The target is a mean nearest-neighbour distance of 2.671 Å ± 0.003 Å for WMo3 (Cmmm). The strain along [010] under uniaxial stress is varied, and each setting is evaluated with PBEsol in VASP. Calculations are available only at -4.5, -3, -1.5 and 0 %.

An initial calculation at 0 % resulted in 2.714 Å. As the result is too high and stretching a crystal usually moves its atoms apart, the search was moved accordingly. With −3 %, 2.672 Å was obtained. The required value of 2.671 Å is reproduced within the tolerance. No further settings were tried.